Required strain along [001] under uniaxial stress for a given volume per atom of TiMo2SnSe8 (C2/m)

This memo records a search for the strain along [001] under uniaxial stress at which TiMo2SnSe8 (C2/m) reaches a volume per atom of 23.418 Å³, give or take 0.020 Å³. All runs use PET-MAD-S 1.6 in UPET. Only the following settings can be run: -3, -2, -1 and 0 %.

A first calculation at -3 % yields 23.226 Å³. It is known that stretching a crystal usually gives it more volume. The value I have is too low, so I stepped to -2 % on the appropriate side and obtained 23.344 Å³. The straight line through the last two results meets the target at about -1.4 %. At -1 %, the closest setting, the result is 23.460 Å³. No setting meets the target. The target of 23.418 Å³ lies between the results for -2 % and -1 %, which are neighbours, but neither is within tolerance. The closest is -1 % with 23.460 Å³. A straight line between the two results reaches 23.418 Å³ at about -1.4 %.

The complete run log, in order of execution, is as follows.

```
strain (%),volume per atom (Å³)
-3,23.226
-2,23.344
-1,23.460
```